# Finding the pressure at which CsPbI3 (cubic perovskite) reaches a target minimum direct gap

We search for the pressure at which the minimum direct gap of CsPbI3 (cubic perovskite) equals 0.678 eV within 0.030 eV, using LDA in Quantum ESPRESSO. Runs can only be done at 0, 1, 2 and 4 GPa. Nothing in between is available.

At 0 GPa, the first calculation yields 1.002 eV. With the first run at an extreme setting giving too high a value, there was only one way to go, and 1 GPa was run next, giving 0.833 eV. The linear estimate from the last two runs puts the target near 1.9 GPa. We run at 2 GPa, the closest setting, and obtain 0.682 eV. This lies within the tolerance, and the search ends.